At what biaxial strain in the (110) plane does Mn2ZnTe4 (spinel) arrive at a volume per atom of 27.323 Å³, give or take 0.040 Å³? The search below answers this with SevenNet-l3i5 calculations in SevenNet. Runs are available at -0.8, 0, +0.8 and +1.6 % and at no other settings.

To begin with, a run at +0.8 % gives 27.630 Å³. It is known that stretching a crystal usually gives it more volume. Since the value found so far is too high, the search shifts accordingly to -0.8 %, where the result is 27.195 Å³. Fitting a straight line to the last two points puts the target near -0.33 %. At 0 %, the nearest setting available, the result is 27.409 Å³. The search closes without a match. The target of 27.323 Å³ lies between the results for -0.8 % and 0 %, two adjacent settings, but both miss by more than the tolerance allows. Of the pair, 0 % comes nearest with 27.409 Å³. Interpolating linearly between them puts the target at about -0.32 %.